# Search over biaxial strain in the (001) plane for a chosen minimum direct gap of Mg2SiSnN4 (I-4)

A minimum direct gap of 4.05 eV, within 0.01 eV, is targeted for Mg2SiSnN4 (I-4) by varying the biaxial strain in the (001) plane. All runs were made in GPAW with GLLB-SC. Structural relaxation was done separately with PBEsol, and the relaxed structures were used as input. Runs can only be performed at the following settings: 0, +1.5, +3 and +4.5 %.

The first run, at 0 %, gives 4.20 eV. The first run was made at an extreme of the available settings, and its result was too high. Only settings on one side therefore remain, so +3 % was tried next. This gave 4.05 eV. With 4.05 eV at +3 %, the target of 4.05 eV is met. In total, two runs were needed.